### Screening crystals of space group Pm-3m that contain sulfur by linear thermal expansion coefficient at 300 K

Among 14 crystals of space group Pm-3m that contain sulfur, one with a linear thermal expansion coefficient at 300 K of 16.4 ×10⁻⁶/K, within 0.3 ×10⁻⁶/K, is wanted. The calculations are done with PBEsol in Quantum ESPRESSO 7.5, candidate by candidate.

The bulk modulus of each candidate is known from earlier calculations and is listed below.

| candidate | bulk modulus (GPa) |
|---|---|
| Li8TeS3 | 37.0 |
| Y3PbS4 | 88.0 |
| Ba4SeS3 | 44.9 |
| Ca4TeS3 | 53.7 |
| Sc4SeS3 | 105.5 |
| Sr4Se3S | 47.2 |
| YPb3S4 | 65.6 |
| Sr4SeS3 | 51.1 |
| Mg3PbS4 | 69.8 |
| CaMg3S4 | 72.4 |
| SrPb3S4 | 58.9 |
| Sc4SN3 | 175.9 |
| Y3ScS4 | 104.7 |
| Y4Se3S | 91.6 |

We can narrow the search with a trend seen in earlier results for crystals of space group Pm-3m that contain sulfur: those with a higher bulk modulus mostly have a smaller linear thermal expansion coefficient at 300 K.

1. A first calculation for Li8TeS3 gives 24.5 ×10⁻⁶/K.
2. That is too high. Moving to a higher bulk modulus, we take Sc4SeS3, whose bulk modulus is 105.5 GPa. Its result is 13.3 ×10⁻⁶/K.
3. From a linear estimate, a bulk modulus of about 86.5 GPa should hit the target. Of the remaining crystals, Y3PbS4 is closest at 88.0 GPa, and its result is 13.9 ×10⁻⁶/K.
4. The value lies below the target. We therefore choose a crystal with a lower bulk modulus, namely YPb3S4 (65.6 GPa), which gives 19.3 ×10⁻⁶/K.
5. Drawing a straight line through the previous two points, the target should be near a bulk modulus of 77.6 GPa. The nearest remaining candidate is CaMg3S4, at 72.4 GPa, which gives 16.4 ×10⁻⁶/K.

That is close enough to 16.4 ×10⁻⁶/K, and the search among the crystals is complete.